To find the share of Bi replaced by Sb at which AlBiO3 (R3c) attains a maximum gap near the Fermi level of 4.119 eV, within 0.010 eV, we performed a series of TASK calculations with VASP. Prior to these calculations, the crystal structures were relaxed with HSE06. Since runs are possible only at 0, 7.14, 12.5 and 25 %, the answer is restricted to these values.

We began at 25 %, where the calculation yields 4.081 eV. The opening run used an extreme setting and fell short of the target. This left settings on only one side to test, so 12.5 % was tried next and yielded 4.123 eV. This value lies within the tolerance, so the search was complete after two runs.